The aim of this search is to find which of 8 crystals of space group P-6m2 has a maximum zone-centre phonon frequency without LO shift of 178 cm⁻¹, within 10 cm⁻¹. The maximum zone-centre phonon frequency without LO shift is calculated with PET-OMat-S in UPET 0.3.1 for one candidate at a time.

Earlier calculations give the bulk modulus for each candidate, as shown in the following table.

<table>
<tr><th>candidate</th><th>bulk modulus (GPa)</th></tr>
<tr><td>Nd2GaAu2Bi</td><td>66.7</td></tr>
<tr><td>NbWB4</td><td>289.6</td></tr>
<tr><td>In2AgAuPd2</td><td>102.1</td></tr>
<tr><td>NaSmNi4Si2</td><td>73.0</td></tr>
<tr><td>GaCu6Bi</td><td>99.4</td></tr>
<tr><td>Mn6PtIr</td><td>183.3</td></tr>
<tr><td>W3Mo2N5</td><td>352.2</td></tr>
<tr><td>DyFePd4</td><td>129.0</td></tr>
</table>

Earlier results for crystals of space group P-6m2 indicate that a higher bulk modulus mostly goes together with a higher maximum zone-centre phonon frequency without LO shift. The choice of candidates was based on this.

For Mn6PtIr, the first candidate, the maximum zone-centre phonon frequency without LO shift is 261 cm⁻¹. The value exceeds the target, and the search therefore moves to a lower bulk modulus. For In2AgAuPd2, with a bulk modulus of 102.1 GPa, the result is 178 cm⁻¹. Since this lies within the tolerance, the crystal in question is the one sought, and the search stops after two runs.